## Finding the uniaxial strain along x that sets the energy above the undeformed crystal of WSe2 (P6_3/mmc)

Goal: find the uniaxial strain along x that gives WSe2 (P6_3/mmc) an energy above the undeformed crystal of 7.7 meV/atom, to within 0.6 meV/atom. Each run is a PBE+D3(BJ) calculation in the unnamed plane-wave code. Calculations exist for -3, -2.4, -1.8, -1.2 and −0.6 % and for no other settings.

At −0.6 %, the first run gives 0.5 meV/atom. So far the result is too low. We know that the energy rises as the crystal is deformed further. This points to −1.8 %, which gives 4.3 meV/atom.

That is closer, but not there yet. Going further, to −2.4 %, gives 7.7 meV/atom. This is within the tolerance, so the search ends.